### On the share of Te replaced by Se required for a given maximum zone-centre vibration frequency in HgTe (zinc blende)

This page records a search for the share of Te replaced by Se that brings the maximum zone-centre vibration frequency of HgTe (zinc blende) to 132.5 cm⁻¹ (tolerance 2.0 cm⁻¹), using PBEsol as implemented in GPAW. Runs can be carried out at 0, 25, 50, 75 and 100 % and at no other settings.

The value obtained at 25 %, the starting point, is 151.1 cm⁻¹. The result lies too high, and one run alone does not indicate the direction of change. A second calculation at 50 % yields 160.2 cm⁻¹.

Reversing direction to 0 % gives 133.1 cm⁻¹, as the previous step had led away from the target. The tolerance is satisfied with this run, which concludes the search after three runs.